We want to find, among 14 crystals of space group R3m, one whose minimum direct gap is 1.300 eV to within 0.090 eV. Each candidate is calculated in turn with r2SCAN+D3(BJ) in the unnamed code. Earlier calculations already give the volume per atom of each candidate, as listed in the table below.

```
candidate    volume per atom (Å³)
InBiTe3                    33.185
Al3Ga2As5                  22.520
Ga2TeSe                    27.364
InS                        26.396
Lu4TeSeC2                  24.840
GaAlP2                     20.435
ZnGaIn3CdO8                12.592
KNbO3                      12.860
In2TeSe                    32.621
MgGaInO4                   11.507
ZrSe2                      25.455
Al2TeSe                    27.988
ZrHf2GeO8                  10.332
InBiSe3                    27.172
```

To pick candidates, we rely on what earlier results for crystals of space group R3m show: those with a larger volume per atom mostly have a smaller minimum direct gap.

1. The search begins with Lu4TeSeC2, at 0.504 eV.
2. Below target. The next choice is GaAlP2, with a smaller volume per atom of 20.435 Å³. Its result is 1.312 eV.

That matches the target of 1.300 eV closely enough, and this crystal is the one the search was after.